# Tuning the strain along [0001] under uniaxial stress to reach a chosen density in Pt2Si (P-62m)

The goal is a density of 15.915 g/cm³ for Pt2Si (P-62m), within 0.008 g/cm³. We look for the strain along [0001] under uniaxial stress that gives it. The runs use r2SCAN+rVV10 in VASP 6.6.1. There are runs at 0, +1.2, +2.4 and +3.6 %. Those are the only settings we can use.

We start at 0 %. The result is 15.964 g/cm³. Right now we are too high. From physics, stretching a crystal usually lowers its density. So the next run should use +1.2 %. That run gives 15.913 g/cm³. This is close enough to 15.915 g/cm³. We are done, after two runs. An interpolation between the runs puts exactly 15.915 g/cm³ at roughly +1.15 %.